Which of the crystals of space group P1 that contain nitrogen has the wanted shear modulus

The aim is to find, among 8 crystals of space group P1 that contain nitrogen, one whose shear modulus is 27 GPa within 3 GPa. Candidates are done one at a time, with SevenNet-l3i5 in SevenNet.

For each candidate, the volume per atom is already known from earlier calculations. The values follow.

```
candidate     volume per atom (Å³)
SiGe2CN4O2                   11.46
Y2Sc6AlGaN10                 11.85
ZrHfTi2N4O2                  11.78
GaInP2N4O2                   12.83
Si4GeSnN8                    11.02
ZrTiSi2N4O2                  14.93
Ga2In2SbN3                   18.71
YScIn2N4                     13.12
```

For crystals of space group P1 that contain nitrogen, earlier results link volume per atom and shear modulus. A larger volume per atom usually comes with a lower shear modulus. The next candidate is chosen on this basis.

The search starts with SiGe2CN4O2. The result is 78 GPa. Since this exceeds the target, the search moves to a larger volume per atom. ZrTiSi2N4O2 has 14.93 Å³ and gives 39 GPa. The result is above the target, so a crystal with a larger volume per atom comes next. This is Ga2In2SbN3, with 18.71 Å³. Its result is 13 GPa. After three runs, the search stops here. The wanted crystal should have a volume per atom from 14.93 Å³ to 18.71 Å³. This follows from the results so far and the search rule. No remaining candidate lies in that window. The closest result was for ZrTiSi2N4O2, with 39 GPa.